Calculations with mBJ, carried out in VASP, are used to find the strain along [010] under uniaxial stress at which Al2In4AsPN4 (Cm) has a minimum direct gap of 0.25 eV, to within 0.01 eV. All calculations use structures relaxed beforehand with r2SCAN. At settings other than 0, +1, +2 and +3 %, no runs could be done.

Starting at +2 %, one obtains 0.34 eV. This value is too high. Since a single run does not indicate in which direction to proceed, a second run is made at +1 %. It gives 0.25 eV. Since this value satisfies the tolerance, the search terminates after two runs.